**SiGe3O8 (R-3): volume per atom as a function of biaxial strain in the (10-10) plane**

The question is at which biaxial strain in the (10-10) plane the volume per atom of SiGe3O8 (R-3) reaches 8.61 Å³, within 0.01 Å³. Calculations with rigid-ion Morse in LAMMPS answer it. The permitted settings are -3, -2, -1 and 0 %. Runs at other settings are not possible.

Run one is at -3 %. It gives 8.45 Å³. The result up to now is too low. The relevant fact is that stretching a crystal usually gives it more volume. This points toward -1 %. At -1 % the value is 8.61 Å³. The result matches the target of 8.61 Å³ within the tolerance. The search stops after two runs.